## Target density for Ni2SiGe (P2_1/m): search over share of Ni replaced by Pt

For Ni2SiGe (P2_1/m), the share of Ni replaced by Pt is varied until the density comes to 11.60 g/cm³ within 0.30 g/cm³. Runs use UPET with PET-OMat-S. Runs are possible only at 0, 25, 50, 75 and 100 %.

At 100 %, the first calculation gives 12.65 g/cm³. The first run used an end of the available range and gave a value above the target. Only settings on one side remain, so 50 % is run next. It gives 10.05 g/cm³. The last two runs give a linear estimate of about 80 %, so the next run is at 75 %, the nearest available setting. It gives 11.45 g/cm³. The result lies within the tolerance of the target, and the search stops after three runs.

The complete list of runs, in chronological order, is as follows.

<table>
<tr><th>share replaced (%)</th><th>density (g/cm³)</th></tr>
<tr><td>100</td><td>12.65</td></tr>
<tr><td>50</td><td>10.05</td></tr>
<tr><td>75</td><td>11.45</td></tr>
</table>